The question is which of 11 crystals that contain fluorine has a longitudinal speed of sound of 3.2 km/s, within 0.1 km/s. I calculated the longitudinal speed of sound with r2SCAN in VASP 6.6.1, one candidate at a time.

These are the mean nearest-neighbour distance values from earlier calculations, one per candidate:

| candidate | mean nearest-neighbour distance (Å) |
|---|---|
| CsGeI2F (P4/mmm) | 2.874 |
| CaTlF3 (cubic perovskite) | 2.410 |
| CuSnPF (P4/mmm) | 2.246 |
| FeF2 (rutile) | 1.976 |
| CuPbPF (P4/mmm) | 2.292 |
| CaCdF4 (P4/mmm) | 2.349 |
| BaSiF6 (R-3m) | 1.834 |
| CuGePF (P4/mmm) | 2.220 |
| CaPb3F8 (Pm-3m) | 2.448 |
| KCoF3 (cubic perovskite) | 2.184 |
| MgAgF3 (cubic perovskite) | 2.112 |

Among crystals that contain fluorine, the earlier data show mean nearest-neighbour distance and longitudinal speed of sound mostly moving in opposite directions: a larger mean nearest-neighbour distance usually means a lower longitudinal speed of sound. The choice of candidates follows that. The first calculation is for KCoF3. It gives 5.6 km/s. Too high. Moving to a larger mean nearest-neighbour distance, the next candidate is CaPb3F8 (2.448 Å), which gives 4.1 km/s. Since the result is above the target, I picked a crystal with a larger mean nearest-neighbour distance, CsGeI2F with 2.874 Å, and got 3.2 km/s. It's within the tolerance, so this is the one. Total: three runs.